This study searches for the share of Ag replaced by Co that brings the density of Ag (fcc) to 9.51 g/cm³, to within 0.10 g/cm³, using PBEsol calculations in GPAW. Only the settings 0, 25, 50, 75 and 100 % were available for the runs.

Starting from 50 %, the first result is 10.11 g/cm³. The result exceeds the target, and one run is not enough to tell which way to go. At 100 %, the second run yields 9.31 g/cm³. The target falls between the values obtained at 50 % and 100 %. A run at 75 %, which lies between them, gives 9.80 g/cm³. Both neighbouring settings, 75 % and 100 %, miss the tolerance, although the target of 9.51 g/cm³ lies between their results. The search therefore reports 100 % as the closest, with 9.31 g/cm³. Interpolating linearly between the two results gives an estimate of about 90 %.